# Biaxial strain in the (001) plane required for a given band gap in KTaO3 (cubic perovskite)

The aim is the biaxial strain in the (001) plane giving KTaO3 (cubic perovskite) a band gap of 1.97 eV, within 0.01 eV, found by LDA calculations in Quantum ESPRESSO. Before these calculations, the structures were relaxed with PBEsol. Results are available solely for -0.75, 0, +0.75 and +1.5 %.

Initially, at 0 %, the value is 2.07 eV. The result exceeds the target, and a single run fixes no direction, so a trial at +1.5 % is made, giving 1.98 eV. This meets the target within the tolerance and concludes the search.